Among 12 crystals that contain oxygen, a crystal is sought whose shear modulus lies within 2 GPa of 72 GPa. The shear modulus is obtained candidate by candidate from MACE-MPA-0 calculations in MACE 0.3.16.

The candidates and their formation energies, as known from earlier calculations, are summarised below.

```
candidate	structure	formation energy (eV/atom)
Si2Bi2O7	Fd-3m	-2.02
K2TaNbO6	Fm-3m	-2.71
Ba3GeO	Pm-3m	-1.30
Ti2TaNbO8	C2/m	-2.96
La2SnPbO6	R-3	-2.53
HfPbO3	P4/mbm	-2.72
Ba3ZrHfO7	I4mm	-3.33
Mg3Zn2CdO6	P1	-2.09
CaZnO2	C2/m	-2.24
Li8SnPbO8	Amm2	-1.85
ZnCd2CuGe2O8	Pm	-1.37
BaSrNb2O6	P4/mmm	-2.91
```

Among crystals that contain oxygen, earlier results indicate that a higher formation energy mostly goes with a lower shear modulus. The selection of candidates is guided accordingly.

The first candidate is Ba3GeO, whose shear modulus comes out as 22 GPa. The last result is too low, so a crystal with a lower formation energy was taken next: La2SnPbO6, with a formation energy of −2.53 eV/atom. It gave 38 GPa. Since the value falls short of the target, the next candidate was chosen with a lower formation energy. This is Ti2TaNbO8, at −2.96 eV/atom, and the result was 79 GPa. The last two results, taken on a straight line, point to a formation energy of approximately −2.89 eV/atom. This is best matched among the remaining crystals by BaSrNb2O6, with −2.91 eV/atom. The result was 73 GPa. This identifies the crystal sought, and no further candidates need to be examined.